Of 13 crystals of the Cu3Au type, one with a Debye temperature of 410.97 K, within 10.00 K, is sought. Each candidate is calculated in turn with LDA in SIESTA. Mean nearest-neighbour distance of the candidates, from earlier calculations:

```
candidate  mean nearest-neighbour distance (Å)
Fe3Sn                                     2.62
Au3Sn                                     2.95
ScIr3                                     2.73
HfZn3                                     2.76
ZnAu3                                     2.83
TaZn3                                     2.69
Mg3Sb                                     3.14
VFe3                                      2.45
PdPt3                                     2.74
NiPd3                                     2.66
Ni3Pt                                     2.52
TaFe3                                     2.54
TiZn3                                     2.67
```

The choice is guided by earlier results for crystals of the Cu3Au type, in which those with a larger mean nearest-neighbour distance mostly have a lower Debye temperature.

1. For TiZn3, the first candidate, the Debye temperature is 394.57 K.
2. Too low. Next candidate, smaller in mean nearest-neighbour distance: Fe3Sn (2.62 Å), with 385.97 K.
3. With Fe3Sn, the result moved away from the target. The rule of thumb fails here, so mean nearest-neighbour distance is not the only factor. The search continues. Since the last result is too low, the next candidate has a smaller mean nearest-neighbour distance: Ni3Pt, at 2.52 Å, giving 420.01 K.

This meets the target of 410.97 K, so the search ends with this crystal.